Which of 9 films that contain arsenic has a work function of 4.749 eV, within 0.040 eV? To answer this, candidates are calculated one after another with PBEsol in the unnamed code. Earlier calculations provide the mean nearest-neighbour distance of each candidate, as listed below.

| candidate | crystal structure | film | mean nearest-neighbour distance (Å) |
|---|---|---|---|
| TiAs(11-20) | P6_3/mmc | 3.6 Å | 2.4767 |
| Ni4BiAs3(100) | Imm2 | 7.3 Å | 2.3363 |
| InBiSbAs(11-20) | R3m | 6.2 Å | 2.8300 |
| KMnCoAs2(100) | I-4m2 | 7.6 Å | 2.4972 |
| PdAsSe(110) | P2_13 | 8.6 Å | 2.4217 |
| BaCu4As2(10-10) | R-3m | 3.6 Å | 2.4566 |
| KFe2As2(101) | I4/mmm | 7.1 Å | 2.4900 |
| Mn4AsP3(100) | – | 10 Å, As at the surface | 2.2791 |
| EuCd2As2(0001) | P-3m1 | 14.2 Å | 2.7349 |

Among films that contain arsenic, a larger mean nearest-neighbour distance has mostly come with a smaller work function in earlier results. The search used this to decide which candidate to try.

The first candidate is BaCu4As2(10-10), and its work function comes out as 3.759 eV. The result is below the target, so we choose a crystal with a smaller mean nearest-neighbour distance, namely Ni4BiAs3(100) (2.3363 Å). It gives 4.776 eV. The result matches the target of 4.749 eV within the tolerance, so this crystal is the one sought.